The aim is to find the biaxial strain in the (11-20) plane that brings the density of Mo2AlN (P6_3/mmc) to 7.631 g/cm³, to within 0.010 g/cm³. Each run is a calculation with r2SCAN in VASP 6.6.1. Calculations are available only at -1, 0, +1 and +2 %.

The search begins at 0 %, which gives 7.585 g/cm³.

So far the value is too low. It is known that stretching a crystal usually lowers its density, and this points to -1 % as the next setting. The calculation there gives 7.627 g/cm³.

That is close enough to the target of 7.631 g/cm³, and the search stops here.